## Locating a target volume per atom for ZrTiO4 (P-4m2) by varying the pressure

The question is at which pressure the volume per atom of ZrTiO4 (P-4m2) reaches 10.59 Å³, to within 0.02 Å³. Calculations with VASP 6.6.1 at the PBE level are used to answer it. Calculations are, however, available only at 0, 2, 4 and 6 GPa, so the answer must be drawn from these settings alone.

The first run, at 0 GPa, gives 10.86 Å³. It is known that pressure lowers the volume per atom. As the result obtained so far is too high, the search moves accordingly to 2 GPa, where the value is 10.72 Å³. A straight line through the last two runs reaches the target at about 3.9 GPa. The nearest available setting is 4 GPa, which gives 10.59 Å³. The target of 10.59 Å³ is thereby met to within the tolerance, and the search stops here.